We want to know the share of Nb replaced by V at which TaNb5N6 (P-62m) has a lattice parameter c of 5.17 Å, to within 0.02 Å. The runs below were done with PET-OMAD-S in UPET 0.3.1. Keep in mind that runs exist for 0, 20, 60, 80 and 100 % only.

A first calculation at 80 % yields 5.25 Å. This value is too high. With only one run we cannot tell in which direction to move, so we try 60 % next and get 5.33 Å. A straight line through the two latest points meets the target at roughly 100 %, so the next run is at the nearest available setting, 100 %. It yields 5.17 Å. That is close enough to the target of 5.17 Å, and the search ends after three runs.

The table below lists every run described above, in the order in which it was made.

| share replaced (%) | c (Å) |
|---|---|
| 80 | 5.25 |
| 60 | 5.33 |
| 100 | 5.17 |